# Finding the biaxial strain in the (0001) plane at which Al2S3 (R-3c) reaches a given maximum zone-centre phonon frequency without LO shift

In this exercise we look for the biaxial strain in the (0001) plane at which Al2S3 (R-3c) has a maximum zone-centre phonon frequency without LO shift of 393 cm⁻¹, within 2 cm⁻¹. The calculations are done with PBE in VASP. The setting cannot be varied freely here, because results can be obtained at -3, -1.5, 0, +1.5 and +3 % and at no other values.

The first run, at +1.5 %, gives 384 cm⁻¹.

We are below the target and do not yet know the direction to move in, so we calculate at +3 % as well and get 374 cm⁻¹.

A straight line through the last two runs reaches the target at about +0.1 %. The nearest available setting is 0 %, and it gives 394 cm⁻¹.

This falls within the tolerance, and with it the search ends after three runs in all.